Among 17 crystals of three elements, the aim is to find a crystal with an effective electron mass of 0.42 mₑ, within 0.02 mₑ. Each candidate is calculated in turn, using GLLB-SC in GPAW. The geometries entering the workflow had already been relaxed using r2SCAN+D3(BJ), not the method of the property calculations. The table below lists the band gap of each candidate, as known from earlier calculations.

```
candidate,structure,band gap (eV)
HfSnS4,P3m1,2.3
MgCd2Cl6,P-31m,6.3
MgH2O2,P-3m1,8.4
BeBrCl,Ima2,9.4
CdH2O2,P-3m1,3.9
SnSeS,Pm,1.5
Ga3InSe4,Cm,1.4
W2TeS3,C2/m,1.1
Sn3Se2S4,P-1,2.0
CdPbTe2,R3m,1.1
BiSb3S6,Cm,2.0
B2PN,P-6m2,0.7
C4S3Cl4,P-1,3.3
PtSn2S6,C2/m,2.1
BiSbS3,Cm,1.8
BiSb3Se6,Cm,0.5
Zn3CdCl8,R-3m,6.5
```

The choice is guided by earlier results for crystals of three elements, where the effective electron mass is mostly larger when the band gap is larger.

For BeBrCl, the first crystal calculated, the effective electron mass is 0.54 mₑ.

With the last result too high, Zn3CdCl8 is chosen next for its smaller band gap of 6.5 eV. Its calculation gives 0.43 mₑ.

The result matches the target of 0.42 mₑ within the tolerance, so the search stops with this crystal.